Which pressure gives MoTe4Br (P-1) a mean nearest-neighbour distance of 2.7383 Å, allowing 0.0010 Å? The answer comes from calculations with r2SCAN+D3(BJ), run in VASP 6.6.1. Runs can only be done at 0, 1, 2 and 4 GPa. Nothing in between is available.

The first run, at 0 GPa, gives 2.7571 Å.

The value so far is too high. Since pressure usually brings the atoms closer together, the next run moves to 1 GPa, which gives 2.7520 Å.

A straight line through the two latest runs crosses the target at about 3.7 GPa. The run at 4 GPa, nearest to this, gives 2.7376 Å.

With 2.7376 Å at 4 GPa, the target is reached.